### Matching a chosen electron affinity among sheets that contain sulfur: a worked exercise

Exercise: search 12 sheets that contain sulfur for an electron affinity of 6.00 eV. The tolerance is 0.06 eV. We calculate one candidate at a time with LDA in VASP. All crystal structures had been optimized with PBEsol before the calculations.

Earlier calculations give the band gap of each candidate. The table below lists these values.

| candidate | band gap (eV) |
|---|---|
| ZrHf2SnS8 | 0.8 |
| NbReS4 | 1.4 |
| HfSn3Se6S2 | 0.2 |
| Zr3HfSe6S2 | 0.3 |
| Bi2S3 | 1.4 |
| NbReMo2S8 | 1.6 |
| SnPHS3 | 2.0 |
| PtSnS4 | 1.1 |
| ZrPtS4 | 0.7 |
| Ge3Sn3Se8S4 | 0.3 |
| TaRhS4 | 0.3 |
| Hf2TiSnS8 | 0.4 |

Among sheets that contain sulfur, a larger band gap mostly goes with a smaller electron affinity. This is known from earlier results. It helps us choose the next candidate.

Step 1: calculate ZrHf2SnS8. The result is 5.82 eV. That value is too low. A smaller band gap should help, so we try ZrPtS4 (0.7 eV). The result is 5.42 eV. This is unexpected. The result for ZrPtS4 is further from the target, although its band gap pointed the other way. Other factors besides the band gap must matter. We carry on. We are below the target. We therefore move to a smaller band gap. The candidate HfSn3Se6S2 has 0.2 eV and gives 6.05 eV. The value matches the target within the tolerance. This crystal is the one sought, found after three runs.